For ZnSiN2 (P-6m2), the aim was to find the pressure at which the lattice parameter a came to 3.0874 Å, to within 0.0010 Å. This was done by calculations with LDA, using CP2K. No settings other than 0, 1.5, 3 and 6 GPa could be used for the runs.

At 0 GPa, the first calculation yielded 3.1108 Å. Because pressure usually shortens the lattice parameters, and the value up to this point was too high, 1.5 GPa was taken as the next setting. It yielded 3.1046 Å. A straight line through the last two runs reached the target at about 5.7 GPa. The nearest available setting was 6 GPa, which gave 3.0876 Å. This lay within the tolerance of the target, and the search ended there after three runs.